For BiSb3Te3Se3 (single layer), I searched for the biaxial strain in its plane that gives a film height of 7.23 Å within 0.01 Å, using calculations with PBEsol in GPAW 26.7.0. The settings available to me were -1.2, 0, +1.2 and +2.4 %, and no others.

For a starting point I chose 0 %. This gave 7.13 Å.

With the value too low and only one point so far, I needed a second run to see the trend. At +2.4 % I got 6.94 Å.

A straight line through the last two runs reaches the target at about −1.3 %. The nearest setting I could use was −1.2 %, and it gave 7.23 Å.

Because this result is within the tolerance of the target, I did not need any further runs.